At which biaxial strain in the (0001) plane does the volume per atom of NaMoO2 (R-3m) reach 10.24 Å³, within 0.03 Å³? I answer this question with PBEsol calculations in VASP. The settings at which I am able to carry out runs are -1.2, 0, +1.2 and +2.4 %.

A run at -1.2 % comes first, and it yields 10.05 Å³. My result is too low at this point. Since stretching a crystal usually gives it more volume, the next setting should be 0 %. It gives 10.23 Å³. The result is close enough to the target, so I end the search after two runs.